# Search among crystals that contain magnesium for a specified transverse speed of sound

This entry records the search for a crystal, among 11 crystals that contain magnesium, with a transverse speed of sound of 4.2 km/s, within 0.1 km/s. The transverse speed of sound is calculated with SevenNet-0 in SevenNet 0.13.0, one candidate at a time.

The table below shows the mean nearest-neighbour distance of each candidate, as obtained in earlier calculations.

| candidate | mean nearest-neighbour distance (Å) |
|---|---|
| Mg2ZnCd3O6 (Cm) | 2.053 |
| Mg4TeSe3 (P3m1) | 2.623 |
| LiMgAlF6 (P-31c) | 1.876 |
| MgSiP2 (I-42d) | 2.339 |
| MgCo3O4 (Cm) | 1.988 |
| Mg2TiSiO6 (R3) | 1.874 |
| Mg3HgS4 (P3m1) | 2.484 |
| Mg2SiSnN4 (Pc) | 1.884 |
| MgMn2F6 (P-3m1) | 2.186 |
| Mg3SO2 (P-3m1) | 2.260 |
| CaMgAsBr (Pmm2) | 2.685 |

The search is guided by earlier results for crystals that contain magnesium: in these, a larger mean nearest-neighbour distance is mostly accompanied by a lower transverse speed of sound.

The first candidate is MgSiP2, whose transverse speed of sound comes out as 3.4 km/s. With the value too low, Mg2ZnCd3O6 is chosen next for its smaller mean nearest-neighbour distance of 2.053 Å. The calculation returns 2.4 km/s. For Mg2ZnCd3O6 the value moved in the wrong direction. This indicates that the mean nearest-neighbour distance does not fully determine the result, and the search goes on. With the value too low, Mg2TiSiO6 is chosen next for its smaller mean nearest-neighbour distance of 1.874 Å. The calculation returns 4.7 km/s. A straight line through the last two results puts the target at a mean nearest-neighbour distance of about 1.913 Å. Among the remaining candidates, Mg2SiSnN4 comes nearest, with 1.884 Å, and it gives 4.2 km/s. This crystal therefore meets the target of 4.2 km/s within the tolerance and is the one sought.